Searching crystals that contain indium for a target band gap

Here we go through 9 crystals that contain indium, calculating the band gap of one at a time with LDA in VASP 6.6.1, until one reaches 1.995 eV within 0.080 eV. The crystal structures were relaxed beforehand with PBEsol. The known mean atomic mass of each candidate is given in the following table.

```
candidate,structure,mean atomic mass (u)
In4CuAg,I422,105
Ga4InP5,R3m,55
LuVIn,Fmm2,114
GaInTl2Se4,P2/m,114
Al3InAs4,Amm2,62
TaInO4,P2/c,60
AlGaInP3,Imm2,51
InFe3Cu4,Pmmm,67
AlInO3,Cm,38
```

For crystals that contain indium, earlier results suggest that as the mean atomic mass rises, the band gap tends to fall. That helps in choosing which candidate to try.

For GaInTl2Se4, the first candidate, the band gap is 0.000 eV. Since the value is too low, we move to Al3InAs4, which has a lower mean atomic mass (62 u). The result is 1.033 eV. We need a higher value, so we choose AlInO3 with its lower mean atomic mass of 38 u. It gives 2.048 eV. This is the crystal we were after, which ends the search after three runs.